Searching crystals of space group Cm for a desired minimum direct gap

The question here is which of 12 crystals of space group Cm has a minimum direct gap of 2.1 eV to within 0.1 eV. We calculate the minimum direct gap candidate by candidate with rSCAN, using GPAW. Before the calculations reported here, each structure was relaxed with PBE.

The table below gives the mean atomic mass of each candidate, which is known beforehand.

```
candidate     mean atomic mass (u)
ZnIn4SiN6                    53.07
Al3Ga2Sb2As3                 68.87
Ca4LiGaAs4                   53.67
CaSiGe2S5                    41.52
ZnCd3Te2Se2                 101.97
CuAg2TeS3I                   78.75
CdSiGe2S5                    49.56
AlGa5N6                      38.30
ZnGeSn2O4                    54.93
Al5GaP6                      32.54
Ge2TeS                       76.23
Al2AsP                       39.96
```

Earlier work on crystals of space group Cm shows that their mean atomic mass and minimum direct gap mostly move in opposite directions: a higher mean atomic mass tends to mean a smaller minimum direct gap. This informs our choice.

1. For CuAg2TeS3I, the first candidate, we obtain 1.0 eV.
2. The result falls short of the target, which points to a lower mean atomic mass. We therefore take CdSiGe2S5 (49.56 u) and obtain 1.1 eV.
3. Being below the target, this calls for a candidate with a lower mean atomic mass. Al5GaP6, at 32.54 u, gives 2.4 eV.
4. The last two results, joined by a straight line, suggest a mean atomic mass of about 36.47 u. Among the remaining crystals, AlGa5N6 with 38.30 u is closest. Its result is 2.6 eV.
5. The rule of thumb fails for AlGa5N6, whose result moved away from the target. The mean atomic mass is clearly not all that counts, but we keep going. Since the value is too high, the next candidate should have a higher mean atomic mass. We chose CaSiGe2S5, with 41.52 u, and found 1.4 eV.
6. Since the value is too low, the next candidate should have a lower mean atomic mass. We chose Al2AsP, with 39.96 u, and found 2.1 eV.

That result lies within the tolerance, which makes this crystal the one sought. The search took six runs in total.